### Crystals that contain tin: locating a target transverse speed of sound

Problem: find one of 14 crystals that contain tin with a transverse speed of sound of 2.501 km/s, allowing 0.100 km/s. Calculations use MACE-MPA-0 in MACE, one candidate at a time. Earlier calculations give the following values of mean nearest-neighbour distance for the candidates.

```
candidate	mean nearest-neighbour distance (Å)
SiGeSn2O8 (Cmm2)	1.8874
SnPb5Se2S4 (Cmmm)	2.9929
CuSn5O6 (Cm)	2.1258
InNi2Sn (Heusler)	2.7390
GaCuSn2O6 (R3)	2.0310
Ge2SnC3 (P3m1)	1.8952
Si2GeSn3O12 (P2)	1.7511
CoAuSn8 (C222)	2.7201
Si3SnO8 (P2)	1.7980
GeSnO4 (P2_1/c)	1.9338
HfSn3Se4S4 (R3m)	2.6308
Co6SiGeSn (P-6)	2.3163
Si2GeSnPbC3 (Pm)	2.0384
SiSn2N4 (spinel)	1.9307
```

Among crystals that contain tin, a larger mean nearest-neighbour distance mostly goes with a lower transverse speed of sound, according to earlier results. The search uses this rule. We begin with SiGeSn2O8 and obtain 4.367 km/s. The value exceeds the target, so the choice moves to a larger mean nearest-neighbour distance. Co6SiGeSn (2.3163 Å) gives 2.315 km/s. The result is below target, so a smaller mean nearest-neighbour distance is called for. CuSn5O6 has 2.1258 Å and comes out at 1.362 km/s. CuSn5O6 does not follow the expected trend, and its result lies further from the target. Factors other than the mean nearest-neighbour distance play a part. We continue. Since the value is too low, Ge2SnC3 is tried next, having a smaller mean nearest-neighbour distance of 1.8952 Å. It yields 3.393 km/s. Drawing a straight line through the last two points gives a target mean nearest-neighbour distance of about 1.9965 Å. The candidate closest to this is GaCuSn2O6, with 2.0310 Å. It yields 2.774 km/s. From the last two results, a linear estimate gives a mean nearest-neighbour distance of roughly 2.0909 Å. Among the candidates left, Si2GeSnPbC3 is nearest with 2.0384 Å. The result is 2.568 km/s. The condition is satisfied, and the search is complete after six runs.